# A screen of crystals that contain calcium for a chosen bulk modulus

Which of 12 crystals that contain calcium has a bulk modulus of 116.2 GPa, within 4.0 GPa? To answer this, we run PBE calculations in VASP 6.6.1, one candidate at a time.

The following table shows the formation energy of the candidates, which earlier calculations provide.

\begin{tabular}{lrr}
\hline
candidate & structure & formation energy (eV/atom) \\
\hline
Cs2Ca2BrCl5 & I4/mmm & -2.273 \\
CaPbS2 & P4/mmm & -1.332 \\
Sr3Ca5 & I4/mmm & 0.019 \\
CaPdBr6 & R-3 & -0.920 \\
Ca2NCl & P-3m1 & -1.510 \\
CsRbCaZnBr6 & F-43m & -1.649 \\
CaPbTe2 & P4/mmm & -1.027 \\
CaPbF4 & R-3m & -3.142 \\
CsCaIBr2 & P4/mmm & -1.953 \\
Ca2NbAlO6 & P4/mmm & -2.944 \\
Ca3ZnO4 & R-3m & -2.520 \\
CaZnO2 & P-6m2 & -2.032 \\
\hline
\end{tabular}

Among crystals that contain calcium, a higher formation energy mostly goes with a lower bulk modulus, according to earlier results. This guides which candidate I pick next. The first candidate is CaZnO2, and its bulk modulus is 100.9 GPa. With the result below the target, we turn to a lower formation energy. The candidate Ca3ZnO4 has a formation energy of -2.520 eV/atom and gives 115.9 GPa. That is close enough to 116.2 GPa, and the search ends with this crystal.